## How the pressure sets the minimum optical phonon frequency of Sc2O3 (R-3c)

For Sc2O3 (R-3c), we look for the pressure that brings the minimum optical phonon frequency to 210.7 cm⁻¹, allowing a tolerance of 0.6 cm⁻¹. Each run is a PBEsol calculation in VASP. Calculations can be run only at the settings 0, 2, 4 and 6 GPa.

We begin at 2 GPa, which gives 209.3 cm⁻¹.

The result falls short of the target, and we do not yet know which way to go. So we try 4 GPa, where the value is 212.4 cm⁻¹. No available setting meets the target of 210.7 cm⁻¹. It lies between the results for the neighbouring settings 2 GPa and 4 GPa, yet both miss it by more than the tolerance. The best we can offer is 2 GPa, which gives 209.3 cm⁻¹, and a linear interpolation puts the target at roughly 2.9 GPa.